Here the aim was a density of states near the Fermi level of 0.31 states/eV per atom, within 0.02 states/eV per atom, among 9 crystals of space group P4mm. Each candidate was calculated in turn at the PBE level in GPAW 26.7.0. Prior to these calculations, all structures were relaxed with LDA. Already known for all candidates, the mean atomic mass is shown below.

| candidate | mean atomic mass (u) |
|---|---|
| Ta3Ag3Sn2 | 137.98 |
| Hf2TaNbCN3 | 85.61 |
| Mn2Al2SnPb | 81.62 |
| Zr3Ag3Sn2 | 104.34 |
| Ti2InAg | 79.61 |
| TaNbW2CN3 | 86.95 |
| Mn2Al2GePb | 73.94 |
| ZrRu2MoN2 | 69.55 |
| Hf3Ag3Sn2 | 137.06 |

Among crystals of space group P4mm, a higher mean atomic mass has mostly gone with a lower density of states near the Fermi level in earlier results. The search was guided by this relation. The first candidate, Mn2Al2GePb, gives a density of states near the Fermi level of 0.61 states/eV per atom. Next, Zr3Ag3Sn2 was chosen for its higher mean atomic mass of 104.34 u, since the previous value was too high. It yields 0.41 states/eV per atom. Being too high, the value calls for a higher mean atomic mass. For Hf3Ag3Sn2, with 137.06 u, the result is 0.31 states/eV per atom. At 0.31 states/eV per atom, Hf3Ag3Sn2 satisfies the condition.